Progress on adjusting biaxial strain in the (001) plane to bring the mean nearest-neighbour distance of SrLi2Nb2O7 (I4/mmm) to a target value

We want to find the biaxial strain in the (001) plane at which the mean nearest-neighbour distance of SrLi2Nb2O7 (I4/mmm) comes to 2.041 Å, to within 0.001 Å, using PBE calculations in the unnamed plane-wave code. We can run the calculation at -2, -1, 0, +1 and +2 %, but not at settings between these values.

Our first calculation was done at 0 %. It gives 2.046 Å. Our current value was too high. Physics helps here: stretching a crystal usually moves its atoms apart. That fixes the side of the next setting, -1 %, and the run there gave 2.041 Å. That meets the target of 2.041 Å within the tolerance, which ends the search after two runs.